# Mean nearest-neighbour distance of Al3As2P (I-4m2) as a function of strain along [001] under uniaxial stress

The aim is to find the strain along [001] under uniaxial stress at which the mean nearest-neighbour distance of Al3As2P (I-4m2) reaches 2.4465 Å, within 0.0006 Å. This is determined by calculations with PET-OMat-S in UPET 0.3.1. Calculations can be carried out only at the following settings: 0, +1.2, +2.4 and +3.6 %.

At 0 %, the first run yields 2.4391 Å. At this stage the result was too low. It is known that stretching a crystal usually moves its atoms apart. Accordingly, the search moved to +1.2 %, where the calculated value was 2.4426 Å. A straight line through the last two runs reaches the target at about +2.5 %. The nearest available setting, +2.4 %, gives 2.4465 Å. As this is within the tolerance of the target value, no further runs were made. The search required three runs.